## Finding a desired transverse speed of sound among crystals of space group P3m1

We look among 10 crystals of space group P3m1 for one with a transverse speed of sound of 2.508 km/s, within 0.080 km/s. The transverse speed of sound is calculated for one candidate at a time, with SevenNet-l3i5 in SevenNet 0.13.0.

The table lists the mean atomic mass of each candidate, which is already known.

| candidate | mean atomic mass (u) |
|---|---|
| PtSi5SnC5 | 43 |
| TiMo2SiC4 | 39 |
| VMoC | 53 |
| Si3Ge3Sn2 | 67 |
| Y2Sc3AlN6 | 35 |
| Co2NiRh | 70 |
| Al2InAsP2 | 51 |
| La5YO9 | 62 |
| GaInBiAs | 117 |
| GaInSb2 | 107 |

In earlier results for crystals of space group P3m1, a lower transverse speed of sound mostly comes with a higher mean atomic mass. Candidates are chosen with this in mind.

For PtSi5SnC5, the first candidate, the transverse speed of sound is 3.626 km/s. Since the value is too high, we try Co2NiRh. Its mean atomic mass of 70 u is higher. The result is 2.818 km/s. This is too high, so a crystal with a higher mean atomic mass is next: GaInSb2, with 107 u. It gives 1.642 km/s. The search found no matching crystal. Judging by the results and the guiding rule, the wanted mean atomic mass lies between 70 u and 107 u. The untried candidates all fall outside these limits. Of the computed crystals, Co2NiRh came nearest, at 2.818 km/s.